**Al3B5N8 (P3m1): reaching a set lattice parameter c by adjusting pressure**

I am looking for the pressure at which the lattice parameter c of Al3B5N8 (P3m1) comes to 25.9327 Å (within 0.0500 Å), using PBE+D3(BJ) in VASP. For this question I am limited to the settings 0, 0.5, 1 and 2 GPa, and I cannot place runs between them.

My first calculation was at 0 GPa. The result is 26.2201 Å.

The value so far was too high. Since pressure usually shortens the lattice parameters, I moved to 0.5 GPa, on the side this points to, and obtained 25.9018 Å. This result lies within the tolerance, and I ended the search at this point.